Looking through films that contain selenium for the required electron affinity

Among 13 films that contain selenium, I am looking for one with an electron affinity of 4.873 eV, within 0.080 eV. I calculate the electron affinity one candidate at a time with r2SCAN in VASP. All structures were relaxed beforehand with PBE, and I kept them fixed for the calculations reported here. Before choosing, I collected the band gap of each candidate from earlier calculations, as shown in the following table.

| candidate | crystal structure | film | band gap (eV) |
|---|---|---|---|
| PtSnSe4(110) | Imma | 5.4 Å | 0.23 |
| Cd2TeSe(11-20) | P3m1 | 6.8 Å | 2.03 |
| Hg3TeSe2(110) | – | 7 Å, Se at the surface | 0.66 |
| Hf2SeO3(100) | – | 10 Å, Se at the surface | 1.24 |
| MgPbTeSe(11-20) | R3m | 8.5 Å | 1.93 |
| Mg2SeS(11-20) | R3m | 6.2 Å | 3.30 |
| GeSe2(010) | Fdd2 | 16.1 Å | 1.36 |
| Zn4SeS3(10-10) | – | 13 Å, Se at the surface | 2.19 |
| GaCuSeS(010) | Cc | 11.7 Å | 1.28 |
| NaSbSeS(11-20) | R3m | 10.2 Å | 1.26 |
| SnPb4Se5(100) | I4/mmm | 4.4 Å | 1.61 |
| Li3LaSeC(11-20) | P3m1 | 10.1 Å | 1.23 |
| SnSe2(001) | Fd-3m | 5.5 Å | 0.86 |

For films that contain selenium, the electron affinity is mostly smaller where the band gap is larger, according to earlier results. This guided my choice.

Starting with NaSbSeS(11-20), I get 3.588 eV for the electron affinity. The value is too low. So the next pick is PtSnSe4(110), whose band gap is smaller, at 0.23 eV. It gives 5.273 eV. Drawing a straight line through the two latest results suggests a band gap of roughly 0.47 eV. The closest remaining crystal is Hg3TeSe2(110), at 0.66 eV, which yields 4.924 eV. This is the crystal I was looking for, so the search ends after three runs.